## Finding a crystal among crystals that contain titanium that has the wanted formation energy

Which of these 8 crystals that contain titanium has a formation energy of −0.8411 eV/atom, within 0.0900 eV/atom? The formation energy is calculated with PBEsol in the unnamed code, one candidate at a time.

Earlier calculations give the volume per atom of each candidate, listed below.

```
candidate,structure,volume per atom (Å³)
TiMoN2,Pnnm,9.598
HfTiPd6,P4/mmm,14.973
Ti2V,Cmcm,15.358
Ti2TaPd3Ge3,Amm2,15.320
ZrTi4N5,C2/m,9.832
Hf2TiSiO8,I-4m2,11.412
Ti2TaC3,Immm,10.271
Mg2TiO4,spinel,10.506
```

For crystals that contain titanium, earlier results point to a rule: a larger volume per atom usually means a higher formation energy. That guides the choice of candidates.

First up is Ti2V. Its formation energy comes out at 0.1116 eV/atom.

Too high. We move to a smaller volume per atom and try HfTiPd6 (14.973 Å³), which gives −0.7791 eV/atom.

HfTiPd6 comes out at −0.7791 eV/atom, close enough to −0.8411 eV/atom. In all, the search needed two runs.